The aim is to determine at which biaxial strain in the (0001) plane the strain normal to the plane of FeNiPt (P3m1) reaches 0.7 %, within 0.1 %. This is addressed with calculations at the PW91 level in VASP 6.6.1. Calculations are available only at -2, -1, +1 and +2 %.

The search begins at -2 %, where the result is 1.4 %. A crystal that is stretched in a plane usually gets thinner across it, as is known. As the value so far is too high, the search continues with -1 %, which produces 0.7 %. The result meets the target of 0.7 % within the tolerance, so the search stops after two runs.